Our aim was to identify, among 9 crystals of three elements, a crystal with an electronic permittivity of 8.9 to within 0.2. Each candidate's electronic permittivity was calculated in turn with PBEsol+U in the unnamed plane-wave code. As a starting point, the band gap of each candidate, obtained in earlier calculations, is given in the table below.

```
candidate             band gap (eV)
LiScO2 (R-3m)                 3.777
ScAuO2 (P6_3/mmc)             1.874
LiScO2 (P6_3/mmc)             3.775
MgZnO2 (R-3m)                 2.803
MgZnSe2 (P3m1)                1.647
ScAuO2 (R-3m)                 1.794
LiCuS (half-Heusler)          1.610
AlCuTe2 (I-42d)               1.501
CuScO2 (P6_3/mmc)             3.104
```

The selection was guided by the trend seen earlier for crystals of three elements, in which a larger band gap mostly comes with a lower electronic permittivity.

The first candidate was LiCuS, whose electronic permittivity came out as 6.4.

The result was too low. We therefore chose a candidate with a smaller band gap, AlCuTe2 with 1.501 eV, and obtained 9.0.

This is the crystal that was sought, so the search ended here after two runs.